**Which biaxial strain in the (100) plane gives TiO2 (Pnma) the wanted static permittivity**

Search over the biaxial strain in the (100) plane for TiO2 (Pnma), target static permittivity 82.2, tolerance 5.0. Method PBEsol, program unnamed. The calculations can be done at -1.2, 0, +1.2 and +2.4 % and at no other settings.

Starting at 0 %, the result is 63.7.
Below target. To find the direction, a second run at +2.4 %: 159.1.
Between 0 % and +2.4 %: next setting +1.2 %, result 84.7.
That meets the target 82.2 within tolerance. Search stopped after three runs.

All runs described above are listed below in the order they were made.

| strain (%) | static relative permittivity |
|---|---|
| 0 | 63.7 |
| 2.4 | 159.1 |
| 1.2 | 84.7 |